## Adjusting biaxial strain in the (001) plane to reach a target density for TiNbRu2 (P4/mmm)

I want the biaxial strain in the (001) plane that brings the density of TiNbRu2 (P4/mmm) to 9.191 g/cm³, within 0.010 g/cm³, and I find it through PBE calculations in VASP. Runs are possible at -1, 0, +1 and +2 %, and at no settings outside this list.

The first run, at +2 %, gives 9.096 g/cm³. So far the result has been too low. Stretching a crystal usually lowers its density, which is why I chose 0 % for the next run. The result was 9.256 g/cm³.

From the last two runs, a linear estimate gives roughly +0.8 %. I use +1 %, as close as the settings allow, and get 9.185 g/cm³. The value is within the tolerance, which completes the search in three runs.